The question is at which biaxial strain in the (001) plane the density of InTe2 (P-3m1) reaches 6.71 g/cm³. A tolerance of 0.01 g/cm³ is allowed. Calculations with PBE in GPAW answer it. The available settings are -2, -1, 0, +1 and +2 %. No others can be used.

First run: at 0 %, the value is 6.65 g/cm³. The value so far is too low. We know that stretching a crystal usually lowers its density. The next setting is therefore -2 %. It gives 6.76 g/cm³.

The linear estimate from the last two runs is about -1.1 %. We run the nearest setting, -1 %. The result is 6.71 g/cm³. This is within the tolerance. The search ends.